# Mean nearest-neighbour distance of Nb2WMoSe8 (Imm2) as a function of biaxial strain in the (010) plane

We look for the biaxial strain in the (010) plane that brings the mean nearest-neighbour distance of Nb2WMoSe8 (Imm2) to 2.544 Å. A deviation of 0.001 Å is allowed. The method is PBE+D3(BJ), in VASP. Runs are possible only at -4.5, -3, -1.5 and 0 %.

First run: 0 %. Result: 2.561 Å. The current value is too high. Physics tells us that stretching a crystal usually moves its atoms apart. This points to -1.5 %, which gives 2.552 Å. A straight line through the last two runs reaches the target at about -2.8 %. The nearest available setting is -3 %. It gives 2.544 Å. That is close enough. The search took three runs.

The runs are collected in the following table, in the order they were made.

| strain (%) | mean nearest-neighbour distance (Å) |
|---|---|
| 0 | 2.561 |
| -1.5 | 2.552 |
| -3 | 2.544 |